The question considered here is which of 10 sheets that contain iodine has an ionisation energy of 6.53 eV, within 0.03 eV. The ionisation energy is calculated for one candidate at a time with LDA in GPAW 26.7.0. The crystal structures had previously been relaxed with r2SCAN+D3(BJ), and these calculations were made on the relaxed structures. The band gap of each candidate, known from earlier calculations, is listed in the table below.

```
candidate,form,band gap (eV)
BiSbS2I2,2 layers,1.49
MgI2,4 layers,3.66
Mg4I5Br3,2 layers,3.68
YSbI6,single layer,2.69
SnPbI6,2 layers,0.74
PbI2,2 layers,2.26
ZrIN,2 layers,1.21
SbAsI6,single layer,2.01
BiI3,single layer,2.45
HgI2,5 layers,1.14
```

For sheets that contain iodine, previous results indicate that the ionisation energy is mostly higher where the band gap is larger. The choice of the next candidate is based on this trend. The search begins with BiI3. Its ionisation energy is calculated to be 6.71 eV. Being too high, this result points to a crystal with a smaller band gap. The choice falls on SbAsI6 (2.01 eV), which yields 6.00 eV. A straight line through the last two results places the target at a band gap of about 2.34 eV. Of the remaining candidates, PbI2 comes nearest (2.26 eV), and it gives 6.52 eV. The search thus ends with this crystal, whose value matches the target of 6.53 eV within the tolerance.